The question addressed is which of 15 crystals that contain aluminium has a formation energy of -0.203 eV/atom, within 0.040 eV/atom. The formation energy is calculated one candidate at a time with PBE in CP2K 2026.2.

Earlier calculations provide the volume per atom of every candidate, as shown below.

```
candidate      structure  volume per atom (Å³)
TiAl2BiO6             R3                10.715
AlIn3As4           P-43m                28.127
Ti4AlSi4Ge3           C2                15.248
TiAlW              P-6m2                15.991
HfNbAlC            P-3m1                15.719
NbAl2Ir            I-4m2                15.503
Zr4AlCd            P-6m2                21.624
Al2CoNi             Cmmm                11.879
Ti3Ta2Al11          P4mm                15.972
AlGaIn3Sb5            Pm                34.185
Al4Tl4SbAs3P4       P3m1                26.749
Al2AsP              R-3m                17.517
Sc2AlInN4         I4/mmm                11.264
YAlInN3             P2_1                14.641
Al2In4As3P3         Pmm2                25.935
```

For crystals that contain aluminium, it is known from earlier results that a larger volume per atom mostly goes with a higher formation energy. Candidates are chosen with this in mind.

1. A first calculation was made for Al4Tl4SbAs3P4, giving -0.081 eV/atom.
2. Since the result was too high, Zr4AlCd was chosen next for its smaller volume per atom of 21.624 Å³. A value of -0.196 eV/atom was obtained.

Since this crystal meets the target, it is taken as the result of the search, which required two runs.